The task is to pick out, from 10 crystals that contain bismuth, one with a Fermi velocity of 9.177 ×10⁵ m/s within 0.200 ×10⁵ m/s. The candidates are calculated singly with PBE in CP2K.

We already have the mean nearest-neighbour distance for all candidates from earlier work, as follows.

| candidate | mean nearest-neighbour distance (Å) |
|---|---|
| InBi (CsCl type) | 3.389 |
| PdBi (NiAs type) | 2.896 |
| GaBi (P4/mmm) | 3.334 |
| LuYBiSb (R3m) | 3.090 |
| AgBi2 (P6/mmm) | 3.232 |
| Ag2Bi (P6/mmm) | 2.994 |
| AlBiAsP (Pmm2) | 2.533 |
| In2Bi (P6/mmm) | 3.272 |
| SnPbBiP (R3m) | 2.821 |
| In2BiP (P3m1) | 2.694 |

Among crystals that contain bismuth, a larger mean nearest-neighbour distance has mostly gone with a higher Fermi velocity in earlier results, so that is our guide here. The search opens with Ag2Bi. Its Fermi velocity is 8.382 ×10⁵ m/s. That is too low, so we moved to a crystal with a larger mean nearest-neighbour distance: LuYBiSb, at 3.090 Å. It gives 7.126 ×10⁵ m/s. Contrary to the rule of thumb, LuYBiSb took us further from the target. Clearly the mean nearest-neighbour distance doesn't decide everything, and the search goes on. Since we fell short, the next candidate is InBi, whose mean nearest-neighbour distance is larger at 3.389 Å. It comes out at 11.244 ×10⁵ m/s. Drawing a straight line through the two latest results, the target should sit at a mean nearest-neighbour distance of roughly 3.239 Å. Among those left, AgBi2 is nearest at 3.232 Å. Its result is 9.320 ×10⁵ m/s. That does it. AgBi2 gives 9.320 ×10⁵ m/s, which meets the target of 9.177 ×10⁵ m/s, after four runs in total.